How to screen crystals of space group P1 that contain oxygen for a target band gap

Using LDA in CP2K, we will calculate the band gap of 8 crystals of space group P1 that contain oxygen one by one until we find one at 3.78 eV, allowing a deviation of 0.09 eV.

The table below collects the mean nearest-neighbour distance for all candidates, known from earlier calculations.

```
candidate    mean nearest-neighbour distance (Å)
ScInSiSnO7                                  1.81
SiGe3N4O2                                   1.71
ScTiInSiO7                                  1.77
MgZn2CdO4                                   1.96
ScInSiGeO7                                  1.74
Si3GeN4O2                                   1.67
Na2ZnSnO4                                   2.10
ZrSi2GeN4O2                                 1.72
```

Here a trend helps: among crystals of space group P1 that contain oxygen, a larger mean nearest-neighbour distance mostly goes with a smaller band gap, according to earlier results. This guides which candidate to try next.

First on the list is ScInSiSnO7, which gives a band gap of 2.99 eV. That falls short, so the next candidate is ZrSi2GeN4O2, with a smaller mean nearest-neighbour distance of 1.72 Å. Its result is 3.29 eV. Because the result is too low, we choose Si3GeN4O2, whose mean nearest-neighbour distance of 1.67 Å is smaller. Its result is 4.92 eV. From the last two results, a linear estimate points to a mean nearest-neighbour distance of roughly 1.70 Å. We try SiGe3N4O2, whose mean nearest-neighbour distance of 1.71 Å is nearest, and obtain 3.81 eV. This is the crystal we were looking for, so the search is finished.